The task is to find the biaxial strain in the (100) plane that brings the band gap of Al2SiO5 (Pnma) to 4.898 eV, within 0.010 eV. Calculations with PBEsol in VASP 6.6.1 answer it. We restrict the search to -0.8, 0, +0.8 and +1.6 %, since the setup allows runs at these settings only.

At 0 %, the first calculation yields 4.988 eV. Since the value is too high and one point gives no direction, we make a second run at +1.6 %. It yields 4.814 eV. Drawing a straight line through the last two results, we expect the target at about +0.83 %. The closest setting we can use is +0.8 %, which gives 4.905 eV. This falls within the tolerance, which completes the search in three runs.